The aim is to find the pressure at which the lattice parameter a of Ga4As3P (Pm) reaches 6.4818 Å, within 0.0020 Å. Calculations with PBEsol+D3 in GPAW are used to answer this. Calculations are available only at 0, 0.5, 1, 1.5 and 2 GPa, so the question can be answered only for these settings.

A first calculation is made at 0 GPa and gives 6.5198 Å. As the result is too high and pressure usually shortens the lattice parameters, the search moves to 0.5 GPa. That run gives 6.5072 Å. According to a linear estimate from the last two runs, the target lies at about 1.51 GPa. A run at the nearest available setting, 1.5 GPa, gives 6.4830 Å. With this value inside the tolerance, no further runs are needed.

In order of execution, the runs are summarized in the table below.

```
pressure (GPa)	a (Å)
0	6.5198
0.5	6.5072
1.5	6.4830
```